The task is to find which of 9 crystals of four elements has a maximum atomic spin moment of 4.031 μB, within 0.100 μB. Single-candidate runs with PW91 in VASP are used. The calculations used structures previously relaxed with PBEsol. Earlier calculations give the following values of the density of states near the Fermi level for the candidates.

| candidate | structure | DOS within 0.2 eV of the Fermi level (states/eV per atom) |
|---|---|---|
| Mn6ZnSnC2 | P4/mmm | 0.82 |
| CaCoNiP2 | I-4m2 | 0.73 |
| Ba2RuPbO6 | P4/mmm | 0.23 |
| RhMoS2O2 | Cmmm | 0.54 |
| VAlAsN | P3m1 | 0.55 |
| KLaRu2O6 | P4/mmm | 0.70 |
| K2MnAgF6 | Fm-3m | 0.21 |
| K4CrCuS4 | I222 | 0.50 |
| K2MnCuF6 | Fm-3m | 0.17 |

Among crystals of four elements, a higher density of states near the Fermi level mostly goes with a smaller maximum atomic spin moment, according to earlier results. The choice of the next candidate follows this trend. K2MnAgF6 is taken first. Result: 3.728 μB. Too low. Moving to a lower density of states near the Fermi level, K2MnCuF6 (0.17 states/eV per atom) is calculated next and gives 4.062 μB. This is within the tolerance of the target, so this crystal is the one sought.